The question is at which thickness of a film with (010) faces the surface energy of ZrTe (Pnma) reaches 0.847 J/m², within 0.006 J/m². This can be answered with calculations using PET-OMat-S in UPET. Runs can be set up at 3.7, 5.6, 7.5 and 9.3 Å, but not at any setting other than these.

I started at 3.7 Å, which gives 0.674 J/m². The first run used a setting at one end of the range, and its value came out too low. That leaves only the settings on one side, so the next run uses 7.5 Å. It gives 0.847 J/m². That counts as a match for the target, and the search is finished after two runs.